Target: a linear thermal expansion coefficient at 300 K of 9.19 ×10⁻⁶/K for Ir (fcc), to within 0.50 ×10⁻⁶/K, by varying the share of Ir replaced by Ag. Calculations were done with PBEsol in VASP 6.6.1. Calculations can only be run at the following settings: 0, 25, 75 and 100 %.

A first calculation at 0 % yields 6.08 ×10⁻⁶/K. Starting from an extreme setting gave a value below the target. That leaves only the settings on one side, and 75 % comes next, at 12.48 ×10⁻⁶/K. Linearly, the target should lie near 36 %. The closest setting available is 25 %, and it gives 9.38 ×10⁻⁶/K. That falls within the tolerance, which ends the search after three runs.